The target is an ionisation energy of 5.271 eV, within 0.030 eV. The candidates are 10 films with (010) faces that contain arsenic. Each run uses PBEsol in GPAW 26.7.0 on one candidate.

Earlier calculations give the mean nearest-neighbour distance for every candidate. They are listed below.

```
candidate         crystal structure                   film  mean nearest-neighbour distance (Å)
Cd2AsP(010)                       –  8 Å, P at the surface                                2.453
GaInAs2(010)                     Cm                  4.1 Å                                2.465
In4AsP3(010)                     Cm                 10.5 Å                                2.533
Al4As3P(010)                     Cm                  9.9 Å                                2.397
In6SbAs5(010)                    Cm                  6.5 Å                                2.643
In3Sb2As(010)                  Imm2                 13.5 Å                                2.694
AlGa4As5(010)                    Cm                  6.0 Å                                2.455
Al3Ga2InAs6(010)                 Cm                  6.1 Å                                2.468
GaIn3Sb2As2(010)                 Cm                 11.0 Å                                2.591
Al5As3P2(010)                    Cm                  7.9 Å                                2.374
```

Among films with (010) faces that contain arsenic, a larger mean nearest-neighbour distance mostly goes with a lower ionisation energy. The search uses this to pick candidates.

In6SbAs5(010) is calculated first. It gives 4.743 eV.

The target is higher than this. A smaller mean nearest-neighbour distance is needed. Al3Ga2InAs6(010), with 2.468 Å, yields 5.269 eV.

The result matches the target of 5.271 eV within the tolerance. The search ends with this crystal.